# Matching a wanted density of states near the Fermi level within crystals with the fluorite structure

I searched 12 crystals with the fluorite structure for a density of states near the Fermi level of 0.254 states/eV per atom, with a tolerance of 0.020 states/eV per atom, calculating one candidate at a time with r2SCAN in Quantum ESPRESSO 7.5. The structures were relaxed beforehand with PBE, not with the method used for these values. These are the candidates and their mean atomic mass, which I already had.

| candidate | mean atomic mass (u) |
|---|---|
| CoMo2 | 83.61 |
| RuSi2 | 52.41 |
| WSi2 | 80.00 |
| MoSi2 | 50.71 |
| VH2 | 17.65 |
| TiH2 | 16.63 |
| NiSi2 | 38.29 |
| ScH2 | 15.66 |
| NbH2 | 31.64 |
| TiSi2 | 34.68 |
| FeSi2 | 37.34 |
| ZrH2 | 31.08 |

I chose the next candidate using a trend from earlier results: for crystals with the fluorite structure, a higher mean atomic mass mostly means a higher density of states near the Fermi level. First I calculated TiSi2 and got 0.674 states/eV per atom. This is too high, so a crystal with a lower mean atomic mass is next: ScH2, with 15.66 u. It gives 0.219 states/eV per atom. Fitting a straight line to the last two results, the target should be at a mean atomic mass of roughly 17.12 u. The closest remaining candidate is TiH2 (16.63 u), which gives 0.549 states/eV per atom. So the search ends without a result this time. Given what I've computed and the rule I followed, a mean atomic mass between 15.66 u and 16.63 u is what I'd need, but there's no untried candidate left in that range. The value that came closest was that of ScH2, 0.219 states/eV per atom, and that was after three runs.